Among 10 films with (11-20) faces, a crystal is sought whose surface energy lies within 0.070 J/m² of 1.377 J/m². The surface energy is obtained candidate by candidate from PET-OMat-S calculations in UPET.

Earlier calculations provide the mean nearest-neighbour distance for every candidate, as set out in the following table.

```
candidate        crystal structure    film  mean nearest-neighbour distance (Å)
InAgS2(11-20)                 R-3m   3.8 Å                                2.367
NaAuTe(11-20)             P6_3/mmc   9.4 Å                                2.781
AlGaSbP(11-20)                P3m1   8.2 Å                                2.437
Mg4SiGe(11-20)                R-3m   6.8 Å                                2.721
MgO(11-20)                wurtzite  16.5 Å                                1.971
YNbN2(11-20)              P6_3/mmc   7.9 Å                                2.163
Al2BAs3(11-20)                P3m1   5.8 Å                                2.222
WSiC2(11-20)                  P3m1   9.3 Å                                1.900
AlGaSbAs(11-20)                R3m   4.2 Å                                2.486
InNi4Sb(11-20)               P-6m2   8.6 Å                                2.528
```

Among films with (11-20) faces, earlier results indicate that a larger mean nearest-neighbour distance mostly goes with a lower surface energy. The selection of candidates is guided accordingly.

The search started from NaAuTe(11-20), for which the calculated surface energy is 0.069 J/m². The last result is too low, so a crystal with a smaller mean nearest-neighbour distance was taken next: Al2BAs3(11-20), with a mean nearest-neighbour distance of 2.222 Å. It gave 0.501 J/m². Since the value falls short of the target, the next candidate was chosen with a smaller mean nearest-neighbour distance. This is MgO(11-20), at 1.971 Å, and the result was 1.350 J/m². As this agrees with the target of 1.377 J/m², the crystal in question is the one sought, found after three runs.